Runs with PET-MAD-S 1.6 in UPET 0.3.1 are to find the share of Ge replaced by Sb at which the mean nearest-neighbour distance of Y2MgGe2 (P4/mbm) is 2.976 Å, within 0.010 Å. Only 0, 25, 50, 75 and 100 % are available as settings.

Run 1, at 25 %, gives 2.808 Å. Too low. A second run at 50 % shows which way to go. It gives 2.923 Å.

The last step helped but fell short, so 100 % is next, giving 3.044 Å. A straight line through the last two runs reaches the target near 72 %. The nearest available setting is 75 %, which gives 2.974 Å. Done: 75 % gives 2.974 Å, close enough to 2.976 Å, in four runs.